Among 10 crystals that contain tellurium, one with an elastic constant C13 of 42 GPa, to within 1 GPa, is sought. Each candidate is calculated in turn with PET-OMat-S in UPET 0.3.1.

The following values of volume per atom come from earlier calculations on the candidates.

| candidate | structure | volume per atom (Å³) |
|---|---|---|
| Ge2SnTe2Se | P3m1 | 28.52 |
| BeCu2GeTe4 | I-4 | 26.16 |
| ZnGeTe2 | P4/mmm | 25.51 |
| Be5Hg2TeS6 | R3m | 18.75 |
| Al2TeSe4 | I4/m | 28.56 |
| HfPdTe4 | P-3m1 | 28.98 |
| Mn3CdTe4 | P-3m1 | 24.83 |
| LiInTe2 | R3m | 34.03 |
| TaNbTe8 | P422 | 30.03 |
| Hg8Te3Se4S | P3m1 | 32.60 |

Among crystals that contain tellurium, a larger volume per atom has mostly gone with a lower elastic constant C13 in earlier results. The search uses this to pick the next candidate.

A first calculation for Ge2SnTe2Se yields 20 GPa.

With the value too low, the next candidate is Be5Hg2TeS6, with a smaller volume per atom (18.75 Å³). It yields 41 GPa.

This crystal satisfies the target, and no further candidates are needed.